## Selecting among crystals of space group Cm that contain sulfur by shear modulus

This search covered 12 crystals of space group Cm that contain sulfur and sought a shear modulus of 24.6 GPa, within 0.5 GPa. Each candidate was calculated individually with PET-MAD-S 1.6 using UPET.

Prior calculations supplied the volume per atom for the candidates, which is tabulated as follows.

```
candidate       volume per atom (Å³)
Zn2Cd3Se2S3                   24.097
Hf2Pt2SeS7                    21.871
Mg3Zn3Se5S                    23.885
Mg5Cd3Se3S5                   24.938
Zn4HgSe2S3                    22.006
CdHg4Te4S                     33.373
Cu2HgSiSeS3                   19.997
RbKCu6S4                      18.251
Sn4Se5S3                      25.715
Mg2Cd4Te5S                    32.646
Zr2Hf2SeS7                    23.869
Mg3Zn2Cd3Se3S5                24.054
```

Candidates were chosen according to earlier findings for crystals of space group Cm that contain sulfur, in which a larger volume per atom mostly accompanied a lower shear modulus.

The first candidate was Zn2Cd3Se2S3, with a calculated shear modulus of 21.2 GPa. This result was too low, so a crystal with a smaller volume per atom was taken next: Hf2Pt2SeS7, with 21.871 Å³, gave 24.5 GPa. This crystal was therefore identified as the one sought, and the search ended after two runs.